## Worked example: tuning the uniaxial stress of Sc3InN4 (R-3m) through the strain along [1-100] under uniaxial stress

Problem: at which strain along [1-100] under uniaxial stress does the uniaxial stress of Sc3InN4 (R-3m) reach −5.35 GPa, within 0.50 GPa? We answer this with WC calculations in SIESTA 5.4.2. Calculations are available only at the following settings: -1.5, -0.75, +0.75 and +1.5 %.

At −0.75 %, the first result is −2.75 GPa. The value so far is too high. Because more stretching needs more tensile stress, the next setting should lie on the side this indicates, so we try −1.5 %. It gives −5.57 GPa.

We have reached the target of −5.35 GPa within the tolerance, so we stop. An interpolated estimate for exactly −5.35 GPa is about −1.441 %.